Finding the biaxial strain in the (11-20) plane that gives LiO (P6_3/mmc) a chosen band gap

For LiO (P6_3/mmc), the question is at which biaxial strain in the (11-20) plane the band gap reaches 2.165 eV, within 0.010 eV. Calculations with WC in PySCF 2.15.1 answer it one run at a time. The crystal structures used here had been relaxed beforehand with a different method, r2SCAN. It helps to keep in mind that the calculations cover just -1, 0, +1 and +2 %, and nothing beyond these settings.

The first run, at 0 %, gives 2.142 eV.

The value is below the target, but from one run we cannot yet tell which way the setting should change. A second run at -1 % gives 2.192 eV. The target of 2.165 eV falls in the gap between two neighbouring settings, -1 % and 0 %. Both results stay outside the tolerance, so no setting qualifies. The best available is 0 %, giving 2.142 eV, while a straight-line estimate between the two points to about -0.5 %.